Ga3InSeS3 (P3m1): adjusting share of Se replaced by Te to reach a given volume per atom

The question is which share of Se replaced by Te gives Ga3InSeS3 (P3m1) a volume per atom of 24.700 Å³, allowing a deviation of 0.090 Å³. I answer it with MACE, at the MACE-MPA-0+D3(BJ) level. I can only run calculations at the following settings: 0, 33.3, 66.7 and 100 %.

I start at 66.7 % and obtain 24.900 Å³. The value is above the target. A single run does not tell me the direction, so I try 0 % next and get 23.988 Å³. With the target enclosed by the runs at 0 % and 66.7 %, I take 33.3 % from the interval between them and obtain 24.460 Å³. Since the settings 33.3 % and 66.7 % are adjacent and bracket 24.700 Å³ without either coming within the tolerance, no setting satisfies the target. I take 66.7 %, with 24.900 Å³, as the closest result. Linear interpolation between the two suggests about 52 %.